Calculations with r2SCAN+rVV10 in VASP are used to find, among 10 crystals that contain indium, a crystal whose effective electron mass equals 0.06 mₑ to within 0.01 mₑ. Only one candidate is calculated at a time. Structural relaxation was carried out with PBEsol before the calculations reported here.

For each candidate, the band gap has been obtained in earlier calculations. These values are collected in the table below.

| candidate | structure | band gap (eV) |
|---|---|---|
| Al2GaIn2N5 | Cm | 1.535 |
| Y2Ga3InN6 | P31m | 1.319 |
| AgInTe2 | I-42d | 0.525 |
| Sc2AlIn2N5 | R3m | 1.418 |
| AlIn3SbAs3 | Pmm2 | 0.429 |
| Y2ScInN4 | R3m | 1.221 |
| AlGaInN3 | Cm | 1.728 |
| AlInP2 | P3m1 | 1.757 |
| LuGa2InO6 | P-3m1 | 2.507 |
| ScInSe3 | P6_3/mmc | 0.567 |

Among crystals that contain indium, earlier results indicate that the effective electron mass is mostly larger where the band gap is larger. This trend was used in selecting candidates.

The first candidate is ScInSe3, for which an effective electron mass of 0.10 mₑ is obtained. With the result above the target, AlIn3SbAs3 is selected next for its smaller band gap of 0.429 eV. This yields 0.04 mₑ. Based on a straight line through the last two values, the target lies at a band gap of approximately 0.475 eV. The closest candidate not yet calculated is AgInTe2, at 0.525 eV, and its result is 0.06 mₑ. This is within the tolerance of the target, 0.06 mₑ, and this crystal is therefore identified as the one sought. The search ended after three runs.